# Which of the crystals of four elements has the band gap we are after

Which of the 10 crystals of four elements has a band gap of 2.2 eV, give or take 0.1 eV? I checked one candidate at a time with WC calculations in SIESTA.

Here are the known values of the mean atomic mass for all the candidates.

```
candidate           mean atomic mass (u)
Ni2Pd2Si3Ge (Pm)                    60.9
KYHf2S6 (Amm2)                      67.7
ScGaIn2O6 (R3)                      44.0
LaLu2ScO6 (P3m1)                    63.0
AuPdSiSb (P3m1)                    113.3
Mg2TiGeO6 (C2/m)                    26.5
MgZn5Te3Se3 (P3m1)                  80.9
LaCuSO (P4/nmm)                     62.6
Cd2CoNiSb8 (P-1)                   109.7
ZnCdSn2Sb4 (I-4)                   112.8
```

For crystals of four elements, previous results suggest that the mean atomic mass and the band gap mostly move in opposite directions. Candidates with a higher mean atomic mass should therefore have a smaller band gap, and I chose on that basis. Starting with Ni2Pd2Si3Ge, I got a band gap of 0.0 eV. That is too low, so the next candidate needed a lower mean atomic mass: Mg2TiGeO6, with 26.5 u. It gave 2.3 eV. That puts it within the tolerance, so I stopped the search with this crystal.